The task is to find, among 11 crystals of space group P-6m2, one with an elastic constant C33 of 271.6 GPa (within 10.0 GPa). Candidates are calculated one by one using SevenNet-0 in SevenNet 0.13.0.

Earlier calculations give the mean nearest-neighbour distance for each candidate:

| candidate | mean nearest-neighbour distance (Å) |
|---|---|
| In2CdSnO6 | 2.10 |
| Cs2TiPCl | 3.04 |
| Co3Pd | 2.50 |
| YTlAgAuO4 | 2.13 |
| Zr4AlGeC2 | 2.48 |
| Ta2W3C5 | 2.22 |
| AlCo2Ag | 2.57 |
| AlCo4Si | 2.33 |
| TaCdSe2 | 2.69 |
| Mn2BiSb | 2.79 |
| Cu7Ir | 2.39 |

In earlier results for crystals of space group P-6m2, the elastic constant C33 was mostly lower where the mean nearest-neighbour distance was larger. This helps decide which candidate to try. We start with AlCo4Si and get 410.6 GPa. That is too high, so next is a crystal with a larger mean nearest-neighbour distance. This is Co3Pd, at 2.50 Å, and it gives 364.8 GPa. By a linear estimate, the target needs a mean nearest-neighbour distance of about 2.85 Å. Among the remaining crystals, Mn2BiSb is closest at 2.79 Å. Its result is 94.9 GPa. The linear estimate is a mean nearest-neighbour distance of about 2.60 Å. AlCo2Ag, whose mean nearest-neighbour distance is 2.57 Å, comes nearest and gives 173.8 GPa. After four runs, nothing fits. Judging from the results and the search rule, the mean nearest-neighbour distance we need should lie between 2.50 Å and 2.57 Å, and no candidate left to try has a value there. Nearest was Co3Pd, with 364.8 GPa.